We look for the biaxial strain in the (110) plane that gives Zr2NbO6 (I4/mmm) a volume per atom of 11.447 Å³, within 0.030 Å³. Each run is a PET-OMat-S calculation in UPET. Runs were possible at a fixed set of settings only. These were 0, +1.2, +2.4 and +3.6 %.

At 0 %, the calculation gives 11.021 Å³.

The current value is too low. Here the physics helps, since stretching a crystal usually gives it more volume. The next setting is therefore +2.4 %. It gives 11.452 Å³. This is close enough to the target of 11.447 Å³. The search stops after two runs.